# Selecting from crystals of three elements by density

Among 9 crystals of three elements, a crystal with a density of 4.96 g/cm³, within 0.30 g/cm³, is sought. The candidates are calculated individually with BLYP in VASP.

The mean atomic mass of each candidate is already known and is listed below.

```
candidate  structure  mean atomic mass (u)
InNi6Sn       P4/mmm                    73
Ti3AlN         Pm-3m                    37
TiAl2Mo       P4/mmm                    49
ZrTa3C4         Cmmm                    85
Zr3VC4          Cmmm                    47
ScAlO3            Cc                    24
Al10WMo         P321                    46
TiSiC2         P-4m2                    25
Ta5NbC6          P-6                    89
```

The selection is guided by a trend seen in earlier results for crystals of three elements: those with a higher mean atomic mass tend to have a higher density.

Calculation begins with InNi6Sn, which gives 8.79 g/cm³.

Since the value exceeds the target, the next candidate has a lower mean atomic mass. This is Al10WMo (46 u), which yields 4.75 g/cm³.

Since the value is sufficiently close to the target of 4.96 g/cm³, this is the crystal that was being looked for. The search required two runs.